# Locating the biaxial strain in the (001) plane at which ScHf2Nb (Pmm2) reaches a set density of states near the Fermi level

For ScHf2Nb (Pmm2), we look for the biaxial strain in the (001) plane at which the density of states near the Fermi level equals 1.02 states/eV per atom to within 0.01 states/eV per atom. Each run uses PBEsol in GPAW. The available runs cover -3, -2, -1 and 0 % and no other settings.

Starting from 0 %, the calculation returns 0.93 states/eV per atom. Run one was made at the edge of the available settings. Its value was too low, which leaves settings on one side only. Setting -2 % comes next and gives 1.00 states/eV per atom. The straight line through the last two results meets the target at roughly -2.6 %. Running at the nearest setting, -3 %, gives 1.06 states/eV per atom. No setting meets the tolerance. The target of 1.02 states/eV per atom lies between the results for -3 % and -2 %, which are neighbouring settings, but neither is close enough. The nearer one is -2 %, with 1.00 states/eV per atom. A straight line between the two results reaches the target at about -2.3 %.